Among crystals that contain potassium, one crystal with the wanted Debye temperature

One at a time, 13 crystals that contain potassium are examined with PET-OMAD-S in UPET to find a crystal whose Debye temperature comes to 282 K, within 10 K.

Each candidate's volume per atom is known from earlier work of this kind and is shown in the following table.

```
candidate,volume per atom (Å³)
Rb3KF4 (Pm-3m),21.385
K4HgP2 (R-3m),34.729
CsKPdCl4 (Imma),32.383
KLiO (I4/mmm),19.495
Cs5KS6 (Amm2),36.447
K4Li4Se3S (I4mm),23.090
KMgH3 (cubic perovskite),12.583
K5PS4Cl2 (Amm2),30.013
KNa3H4 (Pm-3m),16.177
Rb3KCl4 (Pm-3m),34.000
K4Ag2AsP (C2/m),28.077
K3NaH4 (Pm-3m),20.192
K4Li4SeS3 (I4mm),21.690
```

Earlier results for crystals that contain potassium show that those with a larger volume per atom mostly have a lower Debye temperature, and this guides the choice among the candidates.

The first calculation, for K4Ag2AsP, yields 207 K. Too low, then. Moving to a smaller volume per atom leads to K4Li4Se3S (23.090 Å³), for which the calculation returns 280 K. With this value close to 282 K, the search has found its crystal after two runs.